Task: find the strain along [110] under uniaxial stress at which the mean nearest-neighbour distance of Fe2Co3Ni3 (P4mm) reaches 2.4435 Å, within 0.0020 Å. Each trial is a PBEsol calculation in VASP. The settings that can be run are -2.25, -1.5, -0.75 and 0 %, and nothing in between.

At −2.25 %, the first run gives 2.4095 Å.

So far the result is too low, and it is known that stretching a crystal usually moves its atoms apart. The search therefore continues with −0.75 % and obtains 2.4444 Å. The target of 2.4435 Å is now met within the tolerance, and the search is complete.